The question is at which strain along [0001] under uniaxial stress the minimum direct gap of ScAlGaInO6 (R3) reaches 3.31 eV, within 0.01 eV, and LDA calculations in CP2K 2026.2 are used to find it. The calculations can only be done at -1.5, -0.75, 0, +0.75 and +1.5 %, not at values in between.

The first run, at 0 %, gives 3.27 eV. This falls short of the target, but one point alone does not tell the direction, so the next run is at +1.5 %. It gives 3.21 eV.

From a straight line through the last two runs, the target should be met at around -1.00 %. The closest setting is -0.75 %, and it gives 3.29 eV. A linear estimate from the last two results points to roughly -1.31 %. Running at -1.5 %, the nearest setting to that, gives 3.31 eV. This is close enough to the target of 3.31 eV, and the search ends after four runs.